We want the thickness of a film with (11-20) faces at which MgZn2CdS4 (P3m1) has a band gap of 2.9 eV. A deviation of up to 0.1 eV is acceptable. The calculations use PBEsol in GPAW. The allowed settings are 3.9, 5.9, 7.8 and 9.8 Å, and no others.

We begin at 7.8 Å. The result is 2.4 eV.
The result is below the target. To learn which way the value moves, we run at 5.9 Å. This gives 2.5 eV.
The value moved toward the target without reaching it. So we go further, to 3.9 Å. The result is 2.9 eV.
The tolerance is met. The search took three runs.